For In2PbP2 (Cmcm), the volume per atom depends on strain along [100] under uniaxial stress. The aim is a value of 24.36 Å³, within 0.03 Å³. The calculations are done with PBEsol in Quantum ESPRESSO 7.5. The settings at which a calculation may be performed are restricted to -1.6, -0.8, 0, +0.8 and +1.6 %.

The search begins at 0 %. There the value is 24.25 Å³. So far the result was too low. It is known that stretching a crystal usually gives it more volume. That pointed to +1.6 % as the next setting. The run gave 24.51 Å³.

Draw a straight line through the last two results. It meets the target near +0.68 %. The closest setting is +0.8 %, which gives 24.38 Å³. The target is 24.36 Å³, and this is within the tolerance. We stop here.